This search covers 10 crystals of space group C2/m. We seek a band gap of 2.10 eV within 0.10 eV. Each candidate is calculated in turn with PBE in VASP 6.6.1. Before these calculations, all structures had been relaxed with r2SCAN.

We already know the mean atomic mass of all candidates. The table shows it.

| candidate | mean atomic mass (u) |
|---|---|
| Zr5C2N3 | 52.22 |
| LuScTi2O7 | 38.88 |
| TaW6 | 183.43 |
| PbSbS2Br | 94.60 |
| Pb4TeSeS2 | 137.44 |
| Cd4TeSeS2 | 90.04 |
| TaNbVC3 | 60.14 |
| Li3Al2GaO6 | 20.04 |
| SiGeSn2O8 | 38.84 |
| YScGa6N8 | 41.52 |

Among crystals of space group C2/m, those with a higher mean atomic mass mostly have a smaller band gap, according to earlier results. The search uses this trend.

1. First, LuScTi2O7: the band gap is 3.70 eV.
2. Since the value is too high, we try Cd4TeSeS2. Its mean atomic mass of 90.04 u is higher. The result is 0.00 eV.
3. A straight line through the last two results puts the target at a mean atomic mass of about 61.00 u. Of the remaining candidates, TaNbVC3 comes nearest, at 60.14 u. It gives 0.00 eV.
4. Below the target, the search moves to a lower mean atomic mass and takes YScGa6N8 (41.52 u). This gives 0.00 eV.

We report a negative result. Based on the data and the selection rule, the sought crystal should have a mean atomic mass from 38.88 u to 41.52 u. The remaining candidates all lie outside this interval. LuScTi2O7 came closest, with 3.70 eV.